We have 9 crystals of space group Cmmm that contain oxygen and want one with an effective hole mass of 1.38 mₑ, give or take 0.03 mₑ. The effective hole mass is calculated with PBE, using SIESTA, for one crystal at a time. The crystal structures were relaxed beforehand with a different method, PBEsol. For each candidate, the minimum direct gap is known from previous calculations. We list these values first.

```
candidate  minimum direct gap (eV)
Nb2O5                        2.189
LiLa4AuO8                    1.687
NbAsO4                       0.587
HfSnO4                       2.179
SnSiO4                       1.953
Hf2GeSnO8                    1.835
NbBiO4                       1.379
GeSnO4                       0.739
ZrGeO4                       1.250
```

For crystals of space group Cmmm that contain oxygen, earlier results give a useful rule: the minimum direct gap and the effective hole mass mostly rise together, so a larger minimum direct gap points to a larger effective hole mass. We let this guide the search. We start with ZrGeO4. Its effective hole mass is 1.69 mₑ. Too high. We therefore choose GeSnO4, with a smaller minimum direct gap of 0.739 eV, and obtain 1.37 mₑ. So this crystal fits the target within the tolerance, and we stop here.